# A crystal with the wanted surface energy among films with (11-20) faces

I search 9 films with (11-20) faces for a surface energy of 1.74 J/m², within 0.06 J/m². Each candidate gets its own PBE calculation in Quantum ESPRESSO 7.5. The mean nearest-neighbour distance of each candidate is known from earlier calculations and appears in the table below.

```
candidate	crystal structure	film	mean nearest-neighbour distance (Å)
AlInBi2(11-20)	R-3m	6.4 Å	2.93
TaNbC2(11-20)	P-6m2	6.2 Å	2.10
LuSi2(11-20)	P6/mmm	6.1 Å	2.56
Cd5Te2Se2S(11-20)	R3m	4.5 Å	2.61
Ti4InSbC2(11-20)	P-6m2	4.8 Å	2.25
InAlN2(11-20)	P3m1	5.0 Å	1.91
CaAl2SiPb(11-20)	P3m1	8.7 Å	2.67
Na3Li3Bi2(11-20)	P-6m2	7.8 Å	2.93
Sc2Al(11-20)	P6_3/mmc	12.2 Å	2.91
```

For films with (11-20) faces, earlier results show the surface energy mostly falling as the mean nearest-neighbour distance rises. I use this to pick the next candidate. CaAl2SiPb(11-20) goes first, at 0.54 J/m². Too low, so I move to a smaller mean nearest-neighbour distance. Ti4InSbC2(11-20) has 2.25 Å and comes out at 1.86 J/m². Too high, so I move to a larger mean nearest-neighbour distance. LuSi2(11-20) has 2.56 Å and comes out at 0.64 J/m². The search stops here. Going by the results and the rule that guides the search, the crystal we want has a mean nearest-neighbour distance from 2.25 Å to 2.56 Å. No remaining candidate falls there, and the nearest value I find is 1.86 J/m², for Ti4InSbC2(11-20).